## Searching crystals that contain aluminium for a target bulk modulus

We search 13 crystals that contain aluminium for one with a bulk modulus of 151.9 GPa to within 5.0 GPa, running PET-MAD-S 1.6 calculations in UPET one candidate at a time.

Here is the mean nearest-neighbour distance of each candidate, as found in earlier calculations.

```
candidate,structure,mean nearest-neighbour distance (Å)
AlIn4Sb3P2,R3m,2.62
AlIn4Sb2As3,Cm,2.61
Nb6AlSiC4,P-6m2,2.29
Al2GaInSbAs3,P2_1,2.51
Ti4Al3,P6/mmm,2.56
Al2AsP,F-43m,2.40
NaAlGa3,P6/mmm,2.78
AlGaCu2Te4,Pc,2.59
AlIn6P7,R3m,2.51
Al5Ga3Sb4As4,Pm,2.53
Al3Ga2InP2N4,Cm,2.02
ScAl2InN4,P1,1.94
Al2Ga4SbP5,Pm,2.38
```

In earlier results for crystals that contain aluminium, mean nearest-neighbour distance and bulk modulus mostly move in opposite directions: a larger mean nearest-neighbour distance tends to mean a lower bulk modulus.

1. The search begins with Al5Ga3Sb4As4, which gives 58.0 GPa.
2. Since the result is below the target, we pick a crystal with a smaller mean nearest-neighbour distance, namely Al3Ga2InP2N4 (2.02 Å). It gives 133.4 GPa.
3. We need to go up, so we try a smaller mean nearest-neighbour distance: ScAl2InN4 at 1.94 Å, which gives 163.8 GPa.

This search ends without a hit. The guiding rule, together with the three runs made, suggests a mean nearest-neighbour distance somewhere from 1.94 Å to 2.02 Å, yet every candidate left to try sits outside that range. The nearest value came from ScAl2InN4, at 163.8 GPa.